The question is which of these 14 crystals of space group Pbam has a minimum direct gap of 0.490 eV, within 0.100 eV. The minimum direct gap is calculated with r2SCAN in the unnamed code, one candidate at a time. Here is the formation energy of each candidate, taken from earlier calculations:

| candidate | formation energy (eV/atom) |
|---|---|
| Nb2Se5 | −0.5602 |
| Nb2Pd3Se8 | −0.7294 |
| Nb2O5 | −2.7971 |
| Mg2SnO4 | −2.4676 |
| Cd2SiO4 | −1.8714 |
| Ta2O5 | −2.9746 |
| Nb2S5 | −0.8075 |
| Ca2PtO4 | −2.2134 |
| Nb2Pd3S8 | −0.8504 |
| Cd2SnO4 | −1.5488 |
| Ca2SnO4 | −2.7327 |
| Zn2SiO4 | −2.0870 |
| HfCd2O4 | −2.3029 |
| Nb2Pd3Te8 | −0.4862 |

Earlier results for crystals of space group Pbam show that those with a higher formation energy mostly have a smaller minimum direct gap. That guides the choice of the next candidate.

I started with Nb2Pd3Se8 and got a minimum direct gap of 0.783 eV. The result is above the target, so I moved to a crystal with a higher formation energy, namely Nb2Pd3Te8 at −0.4862 eV/atom. It gives 0.421 eV. This is close enough to 0.490 eV, and the search ends here after two runs.